The aim is to find the share of In replaced by Mg at which LaInAg2 (Heusler) has a lattice parameter a of 7.2238 Å within 0.0008 Å, using PET-MAD-S 1.6 calculations in UPET 0.3.1. Runs are available only at 0, 25, 50, 75 and 100 %.

Run 1 at 25 %: 7.2069 Å.

Below target. A second point at 75 % is needed to see the direction and gives 7.2217 Å.

The change was in the right direction but too small. Going further, to 100 %, gives 7.2238 Å.

The search is complete after three runs, since this value is within the tolerance.